**Finding the biaxial strain in the (001) plane that gives Ta2O5 (Pmm2) a chosen volume per atom**

The task is to find the biaxial strain in the (001) plane at which Ta2O5 (Pmm2) has a volume per atom of 12.295 Å³, to within 0.020 Å³. The calculations use r2SCAN in VASP. Only the following settings are available for runs: -3, -2, -1 and 0 %.

The run at 0 % comes first and gives 12.466 Å³. Our current result is too high. We know that stretching a crystal usually gives it more volume, and this tells us to move to -2 %. There the value is 12.141 Å³. If the value changes linearly, the target lies at about -1.1 %. So we take -1 %, the nearest setting, and find 12.300 Å³. Since this is within the tolerance, the search is finished after three runs.

The following table gathers each run mentioned above, arranged in the order in which it was made.

```
strain (%)	volume per atom (Å³)
0	12.466
-2	12.141
-1	12.300
```